# Finding the pressure that gives SnAs (rock salt) a target lattice parameter a

The task is to find the pressure that gives SnAs (rock salt) a lattice parameter a of 5.6751 Å, to within 0.0050 Å. The runs use r2SCAN in GPAW. Calculations are available only at the following settings: 0, 1, 2, 3 and 4 GPa.

A first calculation at 0 GPa yields 5.7430 Å. The value so far is too high. Since pressure usually shortens the lattice parameters, the next run moves to 1 GPa, which gives 5.7179 Å. From the last two runs, a linear estimate gives about 2.7 GPa. The closest available setting, 3 GPa, yields 5.6720 Å. With 5.6720 Å at 3 GPa, the target of 5.6751 Å is met. The search took three runs.